## Searching among crystals that contain copper for a chosen maximum zone-centre phonon frequency without LO shift

Among 12 crystals that contain copper, the aim is to find one with a maximum zone-centre phonon frequency without LO shift of 191 cm⁻¹, within 20 cm⁻¹. The maximum zone-centre phonon frequency without LO shift is calculated with MACE-MPA-0 in MACE, one candidate at a time. The mean atomic mass of each candidate needs no new calculation. It is given in the table below.

| candidate | mean atomic mass (u) |
|---|---|
| AlCuPt (P3m1) | 95.2 |
| In4CuPd (I422) | 104.9 |
| Zr3Al3Cu2Pt (P-62m) | 75.2 |
| TiCuMo (half-Heusler) | 69.1 |
| InNi2Cu (F-43m) | 73.9 |
| Zn6CuO7 (R3m) | 40.6 |
| CaMgCuO3 (Imm2) | 29.3 |
| Zn3CuO4 (Pm) | 40.5 |
| Ni3Cu4 (I4/mmm) | 61.5 |
| Mg4Cu4AsP3 (P-43m) | 43.3 |
| Al4CuRu (P4/mmm) | 45.4 |
| Na3Cu5O4 (Cm) | 37.6 |

Among crystals that contain copper, a higher mean atomic mass mostly goes with a smaller value of the maximum zone-centre phonon frequency without LO shift, according to earlier results. The search uses this relation. The search starts with Zr3Al3Cu2Pt, which gives 298 cm⁻¹. The value exceeds the target, so the search moves to a higher mean atomic mass. The next candidate, AlCuPt, has 95.2 u. It yields 335 cm⁻¹. The rule of thumb fails for AlCuPt, whose result lies further from the target. Other factors besides the mean atomic mass must play a role. The search proceeds. Since the result is too high, a candidate with a higher mean atomic mass is chosen. In4CuPd has a mean atomic mass of 104.9 u and gives 177 cm⁻¹. This crystal is therefore the one sought, and the search ends.